# Which of the films with (11-20) faces has the electron affinity we want?

The search here runs through 12 films with (11-20) faces, looking for an electron affinity of 4.41 eV within 0.10 eV. Each candidate is calculated in turn with PBE, using Quantum ESPRESSO.

For every candidate, the band gap is known from previous calculations:

```
candidate,crystal structure,film,band gap (eV)
Mg2ZnCdO4(11-20),P3m1,5.1 Å,1.63
LiAlO2(11-20),R-3m,4.2 Å,2.49
Al5As4P(11-20),R3m,4.0 Å,1.99
Mg2Sn2SbAs3(11-20),–,"9 Å, Sb at the surface",0.43
K4BeAsP(11-20),R3m,5.7 Å,0.52
ScAlN2(11-20),P3m1,8.4 Å,2.11
LaGaO3(11-20),R-3c,5.6 Å,2.86
LaYSb2(11-20),R-3m,4.5 Å,0.69
Al2Ga2SbAs3(11-20),R3m,8.3 Å,1.00
AlBN2(11-20),P3m1,4.3 Å,1.88
CsKBr2(11-20),R-3m,7.4 Å,3.53
Ga2AsN(11-20),R3m,7.3 Å,0.48
```

Previous results offer a hint for films with (11-20) faces: where the band gap is larger, the electron affinity is mostly smaller. A calculation for Al5As4P(11-20) opens the search and yields 3.71 eV. To bring the value up, a crystal with a smaller band gap is chosen: Mg2ZnCdO4(11-20), at 1.63 eV. It gives 3.92 eV. By a linear estimate from the last two results, the target lies near a band gap of 0.79 eV. The closest remaining candidate is LaYSb2(11-20), at 0.69 eV, which yields 3.46 eV. Here LaYSb2(11-20) goes the wrong way, which shows that band gap is not the whole story. The search continues. Since the value is below the target, Mg2Sn2SbAs3(11-20) follows, its band gap of 0.43 eV being smaller. It returns 4.50 eV. That matches the target of 4.41 eV, so this crystal is the one sought.